# Selection of a crystal by maximum zone-centre phonon frequency without LO shift from crystals with the rock-salt structure that contain carbon

A maximum zone-centre phonon frequency without LO shift of 535.9 cm⁻¹, to within 7.0 cm⁻¹, is the aim of a search among 9 crystals with the rock-salt structure that contain carbon. Candidates are calculated one at a time with r2SCAN in the unnamed code. The table below lists the volume per atom of the candidates as known from earlier calculations.

| candidate | volume per atom (Å³) |
|---|---|
| HfC | 12.49 |
| PaC | 16.46 |
| ThC | 19.28 |
| NbC | 11.25 |
| ScC | 12.80 |
| ZrC | 13.07 |
| TaC | 11.10 |
| VC | 8.90 |
| TiC | 10.13 |

Among crystals with the rock-salt structure that contain carbon, a lower maximum zone-centre phonon frequency without LO shift is mostly seen where the volume per atom is larger, according to earlier results. This guides the selection.

For PaC, taken first, the maximum zone-centre phonon frequency without LO shift is found to be 362.8 cm⁻¹. This is too low, so a crystal with a smaller volume per atom is taken next: HfC, with 12.49 Å³. It gives 419.6 cm⁻¹. The result falls short of the target, and a candidate with a smaller volume per atom is therefore chosen, namely TiC (10.13 Å³). It yields 510.5 cm⁻¹. A straight line through the last two results places the target at a volume per atom of about 9.47 Å³. Of the remaining candidates, VC comes nearest (8.90 Å³) and gives 533.7 cm⁻¹. This crystal is therefore the one sought, and the search is ended.